## A target effective electron mass among crystals that contain carbon

Which of 12 crystals that contain carbon has an effective electron mass of 0.880 mₑ, within 0.040 mₑ? To answer this, candidates are calculated one after another with PBEsol in GPAW 26.7.0. The calculations used crystal structures that had been relaxed beforehand with r2SCAN.

The band gap of each candidate is known from earlier calculations and is listed in the table below.

| candidate | band gap (eV) |
|---|---|
| Ge7C5 (R3) | 0.5 |
| CaAl2C2 (P-3m1) | 0.7 |
| SiCO4 (P-6m2) | 6.0 |
| BeAl2C2 (P-3m1) | 0.9 |
| Cs2PtC2 (P-3m1) | 1.2 |
| HfSiC2 (P6_3mc) | 1.1 |
| K2PtC2 (P-3m1) | 0.9 |
| MgCdC2S6 (R-3) | 0.8 |
| CdCO3 (R-3c) | 2.7 |
| MnZnC2O6 (R-3) | 2.1 |
| Si3CO8 (Fmm2) | 6.3 |
| CO2 (P6_222) | 6.3 |

For crystals that contain carbon, earlier results show that a larger band gap mostly goes with a larger effective electron mass, and the choice of candidates followed this trend. For the first candidate, Si3CO8, the result is 1.082 mₑ. This is too high, so a crystal with a smaller band gap is next: SiCO4, whose band gap is 6.0 eV. It gives 0.884 mₑ. This is within the tolerance, and the search ended after two runs with this crystal.